The pressure that gives HfTiO4 (P-4m2) a chosen lattice parameter a

This entry finds the pressure at which the lattice parameter a of HfTiO4 (P-4m2) reaches 3.493 Å, within 0.002 Å. Calculations with PBE in SIESTA supply each value. Runs are possible at 0, 3, 6 and 12 GPa only.

The search begins at 0 GPa, which yields 3.508 Å. The current value is too high. It is known that pressure usually shortens the lattice parameters. This points the search to 3 GPa, and the run there gives 3.494 Å. This lies within the tolerance, so the search stops here.